### Selecting a crystal by minimum optical phonon frequency among crystals that contain magnesium

Question: which of the 9 crystals that contain magnesium has a minimum optical phonon frequency of 182.11 cm⁻¹, within 6.00 cm⁻¹? The minimum optical phonon frequency is calculated with PET-OMAD-S in UPET 0.3.1, one candidate at a time. The table lists the volume per atom of each candidate as obtained in earlier calculations.

```
candidate,volume per atom (Å³)
Mg2Sb (antifluorite),27.13
MgGeS3 (R-3),18.75
MgSnB2O6 (R-3),9.62
Mg2Hg2Te2SeS (Pmm2),29.52
MgO (wurtzite),11.90
MgSnC2N4 (C2/m),13.17
Mg3B5C (Amm2),9.08
Mg3In2 (R-3m),22.96
Mg2HfGeSe6 (R3),22.98
```

Among crystals that contain magnesium, a larger volume per atom has mostly gone with a lower minimum optical phonon frequency in earlier results. The choice of candidate follows this trend.

First, Mg2Sb. Result: 167.60 cm⁻¹.

Too low, so a crystal with a smaller volume per atom is next: Mg2HfGeSe6, with volume per atom 22.98 Å³. It gives 62.00 cm⁻¹.

Against the rule of thumb, Mg2HfGeSe6 moved the result away from the target. Volume per atom alone does not decide, and the search goes on. Since the last result is too low, the next candidate has a smaller volume per atom: MgSnB2O6, at 9.62 Å³, giving 211.37 cm⁻¹.

Estimate (straight line, last two results): volume per atom of 12.24 Å³. Remaining candidate closest to it: MgO, 11.90 Å³. Result: 185.48 cm⁻¹.

The result matches the target 182.11 cm⁻¹, so this is the crystal looked for. The search stops after four runs.